I am looking for a crystal among 8 sheets that contain indium whose ionisation energy is 5.4 eV, give or take 0.1 eV. Each candidate is calculated separately with r2SCAN+rVV10 in VASP. All structures used here had already been relaxed with PBE+D3(BJ). The table below lists the band gap of each candidate from earlier calculations.

\begin{tabular}{lrr}
\hline
candidate & form & band gap (eV) \\
\hline
InBrO & 2 layers & 2.759 \\
InS & turned 180°, S over S & 1.982 \\
InClO & 2 layers & 3.058 \\
In2TeSe & 2 layers & 1.165 \\
InAgI4 & single layer & 0.995 \\
InTe & parallel, Te over Te & 1.519 \\
Ga2InSe2S & single layer & 2.326 \\
GaInTe2 & single layer & 1.783 \\
\hline
\end{tabular}

For sheets that contain indium, earlier results link a larger band gap to a higher ionisation energy in most cases. That guided which candidate I took.

For GaInTe2, the first candidate, I get 5.7 eV. Since the result is above the target, I picked a crystal with a smaller band gap: In2TeSe, at 1.165 eV. It gives 5.4 eV. The result meets the target value 5.4 eV, so this is the crystal I was looking for.